For CaCoO2 (P4/mmm), the goal is a transverse strain of 0.70 % within 0.07 %, and the strain along [100] under uniaxial stress that gives it is sought through PBE calculations in GPAW. Only the settings -2, -1, +1 and +2 % were available for the runs.

With the setting at -1 %, the first result is 0.34 %. With the value too low, the choice of the next setting follows from the fact that a crystal that is stretched in one direction usually shrinks across it. It is -2 %, with a result of 0.69 %. This is within the tolerance, and the search ends after two runs.